The task is to find the pressure at which Ni3AgSn2Sb (Cm) has a lattice parameter c of 4.95 Å, to within 0.01 Å. Calculations with WC, run in SIESTA 5.4.2, are used for this. For this question, the available settings are 0, 4, 8, 12 and 16 GPa only.

We begin at 0 GPa, which yields 5.05 Å. So far the value is too high. It is known that pressure usually shortens the lattice parameters. The search therefore moves to 4 GPa, with the result 5.02 Å.

A straight line through the last two runs reaches the target at about 13.3 GPa. The nearest available setting is 12 GPa, which gives 4.95 Å. This agrees with the target of 4.95 Å to within the tolerance, which ends the search after three runs.